Which of 8 crystals of space group Pmm2 that contain selenium has a formation energy of −0.8949 eV/atom, within 0.0100 eV/atom? To find out, the formation energy is calculated for one candidate at a time with PBE+D3(BJ) in CP2K. From earlier calculations, we know the volume per atom of each candidate. The values are collected in the table below.

```
candidate	volume per atom (Å³)
CdHgTeSe	32.270
ZnCdTeSe	28.588
CdPbTeSe	37.542
CaSe3	25.399
CdSnTeSe	28.192
Zn2Hg2Te2SeS	27.977
Cd3HgSe2S2	27.124
Cd2Hg2Te2SeS	31.320
```

For crystals of space group Pmm2 that contain selenium, earlier results suggest that the volume per atom and the formation energy tend to rise together: a larger volume per atom mostly comes with a higher formation energy. This guides the choice of candidates.

The first candidate is CdPbTeSe, and its formation energy comes out as −0.2812 eV/atom. Being above the target, the result points toward a smaller volume per atom, so we calculate Cd3HgSe2S2 (27.124 Å³) and find −0.4981 eV/atom. Because the last value is too high, the next candidate should have a smaller volume per atom. CaSe3, at 25.399 Å³, is chosen and yields −0.8986 eV/atom. With that, the search is over, since this crystal matches the target within the tolerance after three runs.